## Which of the crystals that contain bismuth has the wanted band gap

Target: a band gap of 1.12 eV, within 0.03 eV. Candidates: 12 crystals that contain bismuth. Each is calculated in turn with mBJ, using VASP 6.6.1. The geometries come from a prior relaxation with PBE+D3(BJ). Known beforehand is the mean atomic mass of every candidate:

```
candidate      structure  mean atomic mass (u)
InBi2SbTe4Se2         Cm                 132.3
Bi2SbAsTe5Se          Pm                 133.2
Bi2Te3              R-3m                 160.2
Bi2Se3              R-3m                 131.0
Bi2Sb2Te5Se         P2/m                 137.8
BiSbTeSe2           P2/m                 123.3
InBi2SbSe6            Cm                 112.8
InBi2SbTe6            Cm                 142.0
BiSb3Te4S2            Cm                 114.9
BiSbTeS2            P2/m                 104.5
InBi2SbTeSe5          Cm                 117.7
BiSbTeSe2            R3m                 123.3
```

In earlier results for crystals that contain bismuth, mean atomic masses and band gaps mostly move in opposite directions. A higher mean atomic mass thus suggests a smaller band gap.

1. The first candidate is InBi2SbSe6. Its band gap comes out as 0.90 eV.
2. To raise the result, the next crystal has a lower mean atomic mass: BiSbTeS2, 104.5 u, giving 1.12 eV.

The search is over: this is the crystal sought. Total: two runs.